## Band gap across crystals that contain gallium: locating a wanted value

The task is to find which of 12 crystals that contain gallium has a band gap of 1.127 eV, within 0.070 eV. The band gap is calculated for one candidate at a time with HSEsol in VASP. The relaxation of the structures was carried out with PBE, before the calculations reported here.

To guide the choice, here is the mean atomic mass of every candidate, known before the search.

```
candidate   structure  mean atomic mass (u)
GaSbN2            R3m                 54.87
Al2GaInP4       P-4m2                 45.30
Ga2SbAs          P3m1                 84.03
Sc8AlGaN10       R-3m                 29.82
ScAlGaBN4        Aem2                 26.06
Ga3AlAs4         P3m1                 66.98
Ga7Sb3P4           R3                 69.80
Ga2S3            R-3c                 47.13
Sc2GaN3        I4/mmm                 33.61
Ga7Sb3As3P         P1                 79.22
AlGa2InAs4         Cm                 72.62
Ga4SbAs3        P-43m                 78.18
```

In earlier results for crystals that contain gallium, the band gap has mostly been smaller where the mean atomic mass is higher, so the mean atomic mass serves as a guide for picking candidates. We start with Al2GaInP4, which gives 2.218 eV. That is too high, so the next candidate has a higher mean atomic mass: Ga3AlAs4, with 66.98 u. It gives 1.122 eV. That settles it after two runs: this crystal is the one we were looking for.